Which of the 11 films with (10-10) faces has an electron affinity within 0.07 eV of 5.62 eV? I calculated the candidates in turn with LDA, using VASP. Earlier calculations provide the band gap for every candidate, as shown in the following table.

| candidate | crystal structure | film | band gap (eV) |
|---|---|---|---|
| Cd3Se2S(10-10) | – | 11 Å, S at the surface | 1.180 |
| CdO(10-10) | wurtzite | 6.2 Å | 0.594 |
| CdTe(10-10) | wurtzite | 11.8 Å | 1.190 |
| AlAs(10-10) | wurtzite | 3.4 Å | 2.413 |
| K2BrCl(10-10) | R-3m | 6.4 Å | 3.588 |
| CdSe(10-10) | – | 11 Å, Se at the surface | 1.073 |
| B6AsP2N3(10-10) | P31m | 8.7 Å | 0.490 |
| AlInS3(10-10) | P6_3/mmc | 10.2 Å | 0.947 |
| AlP(10-10) | wurtzite | 13.3 Å | 1.623 |
| GaInO3(10-10) | P6_3/mmc | 11.4 Å | 1.150 |
| Cd3TeSe2(10-10) | – | 11 Å, Te at the surface | 0.684 |

The choice of the next candidate is guided by earlier results for films with (10-10) faces, in which a larger band gap mostly coincided with a smaller electron affinity. For the first candidate, GaInO3(10-10), the electron affinity comes out as 5.13 eV. Since the result is below the target, I chose a crystal with a smaller band gap, namely CdO(10-10) (0.594 eV), which gave 5.62 eV. This crystal is therefore the one that was sought.